Here the candidates are 12 crystals that contain sulfur, and the target is a lattice thermal conductivity at 300 K of 7.50 W/(m K) within 0.60 W/(m K). We compute it with PBEsol in the unnamed code for one crystal at a time.

The table below lists the Debye temperature for each candidate, taken from earlier calculations.

| candidate | structure | elastic Debye temperature (K) |
|---|---|---|
| Mg2ZnCdS4 | P3m1 | 289 |
| Zn5Cd2S7 | R3m | 302 |
| Zn3Te2S | P3m1 | 250 |
| Hg6Te3Se2S | P3m1 | 138 |
| Zn2AlCuS4 | I-42m | 379 |
| Hg2SeS | I-42d | 155 |
| CdS | wurtzite | 218 |
| Cd4Te2SeS | P3m1 | 172 |
| PtSnS4 | Imma | 267 |
| Hg4Te2SeS | P3m1 | 140 |
| Ba3SeS2 | P-3m1 | 238 |
| Zn4Te2SeS | P3m1 | 254 |

Among crystals that contain sulfur, a higher Debye temperature has so far mostly gone with a higher lattice thermal conductivity at 300 K. This guides the choice of the next candidate.

1. We start with Hg2SeS and obtain 1.03 W/(m K).
2. With the value too low, the next choice is Ba3SeS2, which has a higher Debye temperature of 238 K and gives 4.07 W/(m K).
3. As the value falls short of the target, the next candidate is chosen with a higher Debye temperature. This is Mg2ZnCdS4 (289 K), which yields 8.43 W/(m K).
4. Drawing a straight line through the last two results, we expect the target at a Debye temperature of roughly 278 K. We take PtSnS4 (267 K) and obtain 14.41 W/(m K).
5. Against the expected trend, PtSnS4 takes us further from the target. The Debye temperature alone does not decide the outcome, and we go on. To bring the value down, I turned to a crystal with a lower Debye temperature. That was Zn3Te2S, at 250 K, which gave 7.66 W/(m K).

That makes it the crystal we set out to find.